Which of 12 crystals that contain antimony has an effective electron mass of 0.409 mₑ, within 0.020 mₑ? Candidates were calculated one after another with PBE in CP2K 2026.2. Each structure had been relaxed with r2SCAN before the present calculations.

As a starting point, the following table gives the band gap of each candidate from earlier calculations.

```
candidate           band gap (eV)
AlGaSb4N6 (Cm)              0.991
TlSbO3 (R-3)                2.492
KSbS2 (C2/c)                1.564
Al3Sb2As (Cm)               0.760
Al4Sb3As (Amm2)             0.481
Al2GaSb3 (Imm2)             0.780
GaB5Sb2As4 (Cm)             0.381
NaSbO3 (R-3)                2.926
Al4In2SbAs3P2 (Cm)          0.809
Y2Mg3Sb4 (P-43m)            1.044
KSbO3 (R-3)                 2.948
K6NbSbSe8 (R3)              1.494
```

Earlier results for crystals that contain antimony show that those with a larger band gap mostly have a larger effective electron mass, and this trend guided the choice of candidates.

Starting with Al3Sb2As, we obtain an effective electron mass of 0.106 mₑ. Next, K6NbSbSe8 was chosen for its larger band gap of 1.494 eV, since the previous value was too low. It yields 0.531 mₑ. Assuming a linear relation between the last two points, the target corresponds to a band gap of roughly 1.283 eV. Among the candidates left, Y2Mg3Sb4 is closest at 1.044 eV, and it yields 0.393 mₑ. This crystal is therefore the one sought, and the search ended after three runs.